Runs with PBE in VASP were used to locate the shear strain between [0001] and [1-100] at which the minimum optical phonon frequency of Zn (hcp) equals 59.67 cm⁻¹ to within 1.00 cm⁻¹. The set of possible settings is fixed: 0, +2.25, +4.5 and +6.75 %.

I started at 0 %, which gives 66.27 cm⁻¹. The first result, taken at the outermost setting, exceeded the target. The search can only move one way from there, so +2.25 % followed, giving 66.03 cm⁻¹. The change was in the right direction but fell short, so I continued to +6.75 %, which gives 56.41 cm⁻¹. A linear estimate from the last two points puts the target near +5.2 %. The closest setting that can be run is +4.5 %, and it gives 62.21 cm⁻¹. Settings +4.5 % and +6.75 % are neighbours, and their results enclose 59.67 cm⁻¹. Neither is close enough. The nearest result is 62.21 cm⁻¹, from +4.5 %. Drawing a straight line between the two, the target would be reached near +5.5 %.